Here the uniaxial stress of AlGa5As3P3 (Cm) should come out at −1.791 GPa, within 0.200 GPa. The unknown is the strain along [100] under uniaxial stress. We search for it with PBEsol runs in the unnamed plane-wave code. Runs are only possible at -2, -1, +1 and +2 %.

We start at −1 %. The result is −0.899 GPa. The current value is too high. It is known that more stretching needs more tensile stress. This points towards −2 %, which gives −1.766 GPa. That is close enough to −1.791 GPa. The search stops after two runs.